For HfTi4Se10 (P-3m1), I look for the biaxial strain in the (0001) plane that brings the strain normal to the plane to -0.552 %, with a tolerance of 0.100 %. Each run is a PBE+D3(BJ) calculation in VASP. The settings at which I am able to carry out runs are -2.4, -1.2, +1.2 and +2.4 %.

At -1.2 % the calculation gives 0.550 %. My result is too high at this point. Since a crystal that is stretched in a plane usually gets thinner across it, the next setting should be +2.4 %. It gives -1.179 %.

If I draw a straight line through the last two results, it meets the target near +1.1 %. I run the closest available setting, +1.2 %, and obtain -0.570 %. That is close enough to the target of -0.552 %, and I stop after three runs.

I collect every run described above in the following table, in the order in which they were made.

| strain (%) | normal strain (%) |
|---|---|
| -1.2 | 0.550 |
| 2.4 | -1.179 |
| 1.2 | -0.570 |